## Search among crystals that contain sulfur for a target Debye temperature

To find which of 12 crystals that contain sulfur has a Debye temperature of 265 K within 5 K, I calculated the candidates one by one with Stillinger-Weber in LAMMPS. The mean atomic mass of each candidate is already known and is listed in the following table.

```json
[
  {"candidate": "ZnCd7Te4Se2S2 (Pm)", "mean atomic mass (u)": 99},
  {"candidate": "Hg4TeSe2S (P-42m)", "mean atomic mass (u)": 140},
  {"candidate": "Hg2TeS (R3m)", "mean atomic mass (u)": 140},
  {"candidate": "ZnCd4Se2S3 (Imm2)", "mean atomic mass (u)": 77},
  {"candidate": "Zn2CdHgS4 (Cm)", "mean atomic mass (u)": 72},
  {"candidate": "Cd8TeSe4S3 (P3m1)", "mean atomic mass (u)": 90},
  {"candidate": "Hg4TeS3 (Cm)", "mean atomic mass (u)": 128},
  {"candidate": "Zn2CdHgS4 (R3m)", "mean atomic mass (u)": 72},
  {"candidate": "Zn8Te4SeS3 (I-4m2)", "mean atomic mass (u)": 76},
  {"candidate": "Hg5SeS4 (I-4m2)", "mean atomic mass (u)": 121},
  {"candidate": "Cd5Se4S (R3m)", "mean atomic mass (u)": 91},
  {"candidate": "Zn4HgSe2S3 (Cm)", "mean atomic mass (u)": 72}
]
```

Earlier results for crystals that contain sulfur show that those with a higher mean atomic mass mostly have a lower Debye temperature. I used this to guide the choice of the next candidate.

The first candidate is Zn2CdHgS4 (R3m), whose Debye temperature comes out as 292 K. Because this is too high, I picked Cd8TeSe4S3 next, with a higher mean atomic mass (90 u). The calculation yields 268 K. With this result, the crystal meets the target value 265 K, and no further candidates were needed.